Which of 10 crystals of three elements has a formation energy of -0.5595 eV/atom, within 0.0600 eV/atom? The formation energy is calculated one candidate at a time with PBE in VASP.

For each candidate, the mean nearest-neighbour distance from earlier calculations is shown in the table.

| candidate | structure | mean nearest-neighbour distance (Å) |
|---|---|---|
| Nb2AlGa5 | Cmmm | 2.702 |
| PdPbO2 | Imma | 2.136 |
| ZrHfSi2 | Pmc2_1 | 2.600 |
| Ga4SbAs3 | P-43m | 2.529 |
| ZnGe3O4 | Cmmm | 2.282 |
| Ca2NF | P-3m1 | 2.463 |
| CrAuS2 | P-3m1 | 2.520 |
| Cd2SeS | Cm | 2.601 |
| KLaAl8 | C2/m | 2.786 |
| PtPbF6 | R-3m | 2.068 |

Earlier results for crystals of three elements show that those with a larger mean nearest-neighbour distance mostly have a higher formation energy. This guides the choice. ZrHfSi2 is calculated first. The formation energy is -0.8803 eV/atom. The result falls short of the target. We move to KLaAl8, with a larger mean nearest-neighbour distance of 2.786 Å, and get -0.1567 eV/atom. A straight line through the last two results puts the target at a mean nearest-neighbour distance of about 2.682 Å. Of those left, Nb2AlGa5 is nearest, with 2.702 Å. It gives -0.3119 eV/atom. Drawing a straight line through the last two results gives a mean nearest-neighbour distance near 2.568 Å. Next is Cd2SeS, with 2.601 Å. It gives -0.6217 eV/atom. The search stopped after four runs. According to the results and the search rule, the wanted mean nearest-neighbour distance lies between 2.601 Å and 2.702 Å. No untried candidate has a mean nearest-neighbour distance in this range. The closest result was -0.6217 eV/atom, for Cd2SeS.